# Target elastic constant C11 among crystals that contain boron

We screen 11 crystals that contain boron for an elastic constant C11 of 96.13 GPa, within 10.00 GPa, calculating one candidate after another with PET-OMAD-S in UPET. Earlier calculations provide the formation energies below for the candidates.

```
candidate   structure  formation energy (eV/atom)
AlInB2N4          R3m                     -0.4861
InBSbN            R3m                      0.0481
CuBTe2          I-42d                      0.1632
Al2B2Sb3As        R3m                      0.3106
AlBP2           P-4m2                     -0.2586
Al2Ga3BN6        P3m1                     -0.8380
LaB2C2         P4/mbm                     -0.3471
Ti3AlB          Pm-3m                     -0.3992
InBN2           P-4m2                     -0.0993
Al2BAsP2        I-4m2                     -0.2360
Sc6InB2Sb      P4/mmm                     -0.5794
```

For crystals that contain boron, earlier results show that a higher formation energy mostly goes with a lower elastic constant C11, and the choice of candidates follows this. The elastic constant C11 of InBSbN, the first candidate, comes out as 173.73 GPa. Since the value exceeds the target, Al2B2Sb3As follows, with a higher formation energy (0.3106 eV/atom) and a result of 96.65 GPa. With the target of 96.13 GPa met within tolerance, this crystal ends the search. In total, two runs were made.